The formation energy of 16 crystals of space group Cmc2_1 is computed candidate by candidate at the r2SCAN level in VASP 6.6.1 until a value of -0.66 eV/atom within 0.10 eV/atom is obtained. Below, the candidates are given with the mean nearest-neighbour distance known from earlier calculations.

```json
[
  {"candidate": "Si2N2O", "mean nearest-neighbour distance (Å)": 1.66},
  {"candidate": "Mg3Ti2O7", "mean nearest-neighbour distance (Å)": 1.94},
  {"candidate": "Pd3PtGe4", "mean nearest-neighbour distance (Å)": 2.49},
  {"candidate": "BaCaSnO4", "mean nearest-neighbour distance (Å)": 2.17},
  {"candidate": "TaInO4", "mean nearest-neighbour distance (Å)": 1.96},
  {"candidate": "Ti2N2O", "mean nearest-neighbour distance (Å)": 1.85},
  {"candidate": "Zr2NiPtSi4", "mean nearest-neighbour distance (Å)": 2.49},
  {"candidate": "ZrGeTe4", "mean nearest-neighbour distance (Å)": 2.74},
  {"candidate": "WMo2N3", "mean nearest-neighbour distance (Å)": 2.17},
  {"candidate": "RbKSe3", "mean nearest-neighbour distance (Å)": 2.79},
  {"candidate": "Ag2GeS3", "mean nearest-neighbour distance (Å)": 2.31},
  {"candidate": "Zr3N2O3", "mean nearest-neighbour distance (Å)": 2.08},
  {"candidate": "Mg3Zr2O7", "mean nearest-neighbour distance (Å)": 2.02},
  {"candidate": "Pt4Si3Ge", "mean nearest-neighbour distance (Å)": 2.43},
  {"candidate": "Li2GeS3", "mean nearest-neighbour distance (Å)": 2.26},
  {"candidate": "BaSrSnO4", "mean nearest-neighbour distance (Å)": 2.20}
]
```

For crystals of space group Cmc2_1, it is known from earlier results that the formation energy is mostly higher where the mean nearest-neighbour distance is larger. This relation is applied when candidates are chosen. A value of -2.90 eV/atom is obtained for Zr3N2O3, the first candidate. Since this result is too low, a crystal with a larger mean nearest-neighbour distance is selected next: ZrGeTe4, with 2.74 Å, which gives -0.60 eV/atom. A value of -0.60 eV/atom is obtained for ZrGeTe4, which meets the target of -0.66 eV/atom, and the search is concluded after two runs.